Target: a minimum direct gap of 1.46 eV for PtSe2 (single layer), within 0.01 eV. The setting varied is strain along the line at right angles to a shortest lattice vector under uniaxial stress, and each run is carried out with LDA in Quantum ESPRESSO 7.5. Before these calculations, all structures had been relaxed with PBEsol. Calculations can be carried out only at 0, +1, +2 and +4 %, so any answer is restricted to these settings.

Starting at +2 % gives a value of 1.41 eV. This is too low, and one run does not show which way to go, so a second run is made at +1 %. It gives 1.46 eV. This meets the target of 1.46 eV within the tolerance, which concludes the search.